For Al2Cu (I4/mcm), the pressure is sought at which the maximum zone-centre phonon frequency without LO shift equals 356.6 cm⁻¹ to within 2.0 cm⁻¹. The calculations employ PBEsol and were run in VASP 6.6.1. Only the settings 0, 1.5, 3 and 6 GPa are open to calculation in the present work.

The initial run was made at 3 GPa and produced 341.1 cm⁻¹. This value is too low, and a single run does not show in which direction to proceed. A second run was therefore made at 0 GPa, giving 323.9 cm⁻¹.

On a straight-line estimate through the last two results, the target lies at about 5.7 GPa. The next run was therefore made at 6 GPa, the nearest possible setting, and gave 356.5 cm⁻¹. This lies within the tolerance of the target, and the search is concluded after three runs.